Locating the strain along [001] under uniaxial stress at which ZnBeS2 (P-4m2) attains a given volume per atom

Using SCAN in GPAW 26.7.0, we determined the strain along [001] under uniaxial stress required for the volume per atom of ZnBeS2 (P-4m2) to equal 16.760 Å³ within 0.009 Å³. Runs are available at -3.6, -2.4, -1.2 and 0 % and at no other settings.

We began at 0 %, which yielded 16.817 Å³. The value obtained so far was too high. Since stretching a crystal usually gives it more volume, the next run used −2.4 %, which gave 16.695 Å³. From a linear estimate through the last two runs, the target should be reached at roughly −1.1 %. At −1.2 %, the closest accessible setting, the value was 16.755 Å³. The result is within the tolerance, and no further runs were needed. In total the search took three runs.